Goal: the strain along [001] under uniaxial stress at which the minimum direct gap of B3AsO6 (C2) reaches 6.387 eV, within 0.020 eV. Calculations use HSE06@PBE in GPAW. Structures come from an earlier relaxation with r2SCAN. The available settings are 0, +1, +2 and +3 %. No others can be run.

Starting point: 0 %. Result: 6.521 eV. An extreme setting was used for the first run. The value it gave was too high. The search can only move one way from there. +2 % came next. It gave 6.348 eV. The results at 0 % and +2 % lie on either side of the target. +1 % sits between them and gives 6.440 eV. The target of 6.387 eV is not met by any setting. It lies between the results for +1 % and +2 %. Both miss the tolerance. +2 % gives the closest value, 6.348 eV. Interpolation suggests about +1.6 %.

Each run from the steps above is listed here. The order is the order of the runs.

| strain (%) | minimum direct gap (eV) |
|---|---|
| 0 | 6.521 |
| 2 | 6.348 |
| 1 | 6.440 |